### Finding the share of Cr replaced by Co that gives CrSBr (single layer) the wanted maximum atomic spin moment

The task here is to find the share of Cr replaced by Co at which CrSBr (single layer) has a maximum atomic spin moment of 2.93 μB, allowing 0.01 μB either way. The calculations use r2SCAN in VASP 6.6.1. For the structures themselves I relied on a prior relaxation with PBE. I can only run the calculation at the following settings: 0, 25, 50 and 75 %.

A run at 50 % comes first, and it yields 2.98 μB.

The value is too high. With only one run I cannot tell in which direction to move, so I try 75 % next and obtain 2.94 μB.

The result is close enough to the target, so I end the search after two runs.